The aim is to find the biaxial strain in the (100) plane at which Mg3AsP (Cmme) has a mean nearest-neighbour distance of 2.5866 Å, within 0.0020 Å. The runs were made with PBE in VASP. The choice is limited to -3, -2, -1 and 0 %, since these are the only settings at which runs can be made.

A first run is made at 0 %. It gives 2.6235 Å. It is known that stretching a crystal usually moves its atoms apart. As the value obtained so far is too high, the search moves to −1 %, and the result there is 2.6117 Å.

The last two results, joined by a straight line, reach the target at about −3.1 %. A run at −3 %, the nearest setting, gives 2.5877 Å. The target, 2.5866 Å, is reached within the tolerance, so the search ends.